At which biaxial strain in the (0001) plane does the in-plane stress of AlBP2 (P3m1) reach 2.0 GPa, within 0.4 GPa? Calculations with PET-OMat-S in UPET 0.3.1 answer this. Runs can only be done at -2, -1, +1 and +2 %.

At -2 %, the first value is -3.7 GPa. So far the result is too low. It is known that more stretching needs more tensile stress. This points to +1 % as the next setting, which gives 2.1 GPa. This result is close enough to the target, so no further run is needed. By interpolation, the setting for exactly 2.0 GPa is about +0.95 %.